At which strain along [010] under uniaxial stress does the volume per atom of TiSiO4 (P2) reach 16.10 Å³, to within 0.02 Å³? Calculations with rigid-ion Morse in LAMMPS 22 Jul 2025 answer the question. The available runs cover -3.6, -2.4, -1.2 and 0 % and nothing in between.

At 0 %, the first calculation yields 16.26 Å³.

It is known that stretching a crystal usually gives it more volume. With the current value too high, the search moves to −2.4 % and obtains 16.09 Å³.

With the target reached within the tolerance, no further runs are needed. In total the search took two runs.

To hit 16.10 Å³ exactly, interpolation between the runs suggests a setting of about −2.26 %.